**Finding a crystal of the required band gap among crystals that contain indium**

This search goes through 14 crystals that contain indium one at a time, calculating the band gap with LAK in VASP 6.6.1, until one reaches 1.420 eV within 0.100 eV. The geometries used here come from an earlier relaxation with r2SCAN. The mean atomic mass is available for all the candidates, as follows.

```
candidate,structure,mean atomic mass (u)
In4BiSbP2,Pmm2,106
AlGa3InP5,R3m,51
Ga3In3Sb5As,Cm,103
In4Au,Ccce,131
ZrHfInC,P-6m2,99
Ga4InN5,R-3m,46
MgIn2O4,spinel,45
Sr2TaInO6,I4/m,57
GaIn2AsP2,Cm,73
In3Te2S,P-3m1,105
In4CuAg3,Pmm2,106
Al3In2B3N8,Pm,28
Al2InSb2As,P3m1,81
In2SbAs,R3m,107
```

Previous results suggest that, for crystals that contain indium, the band gap is mostly smaller where the mean atomic mass is higher. Candidates are picked with this in mind. A first run on Sr2TaInO6 returns a band gap of 5.103 eV. Too high. Moving to a higher mean atomic mass, we try In4Au (131 u), which gives 0.000 eV. A straight line through the last two results puts the target at a mean atomic mass of about 110 u. Of those left, In2SbAs (107 u) is nearest, and it gives 0.000 eV. The value falls short, so we pick Al2InSb2As, with a lower mean atomic mass of 81 u. Result: 0.329 eV. Too low. Moving to a lower mean atomic mass, we try GaIn2AsP2 (73 u), which gives 1.336 eV. That is the one. Five runs in all.